The question is which of the 11 crystals that contain titanium reaches an elastic constant C44 of 186.41 GPa within 5.00 GPa. Each candidate gets its own calculation with PBEsol in VASP 6.6.1.

The table below gives the volume per atom of each candidate, taken from earlier calculations.

| candidate | structure | volume per atom (Å³) |
|---|---|---|
| Ba2TiNbO6 | P4/mmm | 13.2 |
| NaTiSnBiO6 | R3 | 12.2 |
| TiMoC2 | P4/mmm | 10.0 |
| SrLaTiAlO6 | F-43m | 11.2 |
| TiVGe | P4/nmm | 14.6 |
| Ti2InW | P4/mmm | 17.0 |
| TiBN2Cl | I-4m2 | 11.8 |
| Ti3AlN4 | Pm-3m | 9.1 |
| ZrTiCo2As2 | P-4m2 | 15.1 |
| HfTi2C3 | P-3m1 | 10.7 |
| TiRu6Mo | P4/mmm | 13.8 |

In crystals that contain titanium, volume per atom and elastic constant C44 mostly move in opposite directions, according to earlier results. So a larger volume per atom points to a lower elastic constant C44. This guides the choice.

The first calculation, for Ti2InW, gives 82.42 GPa. The value is too low. So the next pick is Ba2TiNbO6, whose volume per atom is smaller, at 13.2 Å³. It gives 105.15 GPa. That is too low. The next candidate has a smaller volume per atom. It is TiMoC2, at 10.0 Å³, and it gives 186.41 GPa. This crystal matches the target. The search ends after three runs.